**The strain along [1-100] under uniaxial stress at which AlBPN (P3m1) reaches a target minimum direct gap**

This section searches for the strain along [1-100] under uniaxial stress that brings the minimum direct gap of AlBPN (P3m1) to 1.22 eV, within 0.01 eV. All runs use PBEsol in CP2K. We can only run the calculations at -1.5, -1, -0.5 and 0 %.

At 0 %, our first run yields 1.24 eV. I start at one end of the range, and the result is too high. This leaves settings on one side only. With -1 %, the value becomes 1.19 eV. We fit a straight line to the last two runs and find the target at roughly -0.40 %. Running at -0.5 %, the nearest available setting, gives 1.22 eV. This lies within the tolerance of the target, so the search ends after three runs.